At which biaxial strain in the (001) plane does the maximum atomic spin moment of ScInCo6N2 (P4/mmm) come to 0.788 μB, within 0.006 μB? This was determined from PBEsol calculations in Quantum ESPRESSO. Apart from -3, -2, -1 and 0 %, no settings are accessible to the runs.

A first calculation was made at -1 %, giving 0.880 μB.

Too high a value is obtained. To find the direction, a further run was made at -3 %, with a result of 0.789 μB. With this, the tolerance is satisfied and the search was stopped.